One at a time, 8 crystals of four elements are calculated with RPBE in Quantum ESPRESSO 7.5 until one has a maximum atomic spin moment of 1.34 μB, within 0.10 μB. Before these calculations, each structure was relaxed using PBE. Earlier calculations give the density of states near the Fermi level of each candidate, as listed below.

| candidate | structure | DOS within 0.2 eV of the Fermi level (states/eV per atom) |
|---|---|---|
| LaVSO2 | P4/mmm | 0.544 |
| MnFe3CoPd3 | Pmm2 | 0.857 |
| Ba2NbRuO6 | P4/mmm | 0.253 |
| Zr2VRu3Si3 | Amm2 | 0.622 |
| TiNbPb2O6 | P4/mmm | 0.252 |
| LaFeSO2 | P4/mmm | 0.542 |
| SrCaIrO4 | I4mm | 0.503 |
| HfTiCrN3 | P3m1 | 0.396 |

Earlier results suggest a rule for crystals of four elements. Those with a higher density of states near the Fermi level mostly show a larger maximum atomic spin moment, and the next candidate is picked accordingly.

The search starts with SrCaIrO4, whose maximum atomic spin moment comes out at 0.21 μB.

Too low. The next candidate should have a higher density of states near the Fermi level, so Zr2VRu3Si3 (0.622 states/eV per atom) is tried. It gives 0.98 μB.

Since the value is too low, MnFe3CoPd3 is chosen for its higher density of states near the Fermi level of 0.857 states/eV per atom. Its result is 3.71 μB.

The search stops here without a result. The target was 1.34 μB. Going by the rule and the values gathered, the density of states near the Fermi level should lie between 0.622 states/eV per atom and 0.857 states/eV per atom, yet no candidate still to be tried falls within those bounds. Zr2VRu3Si3 came closest, at 0.98 μB.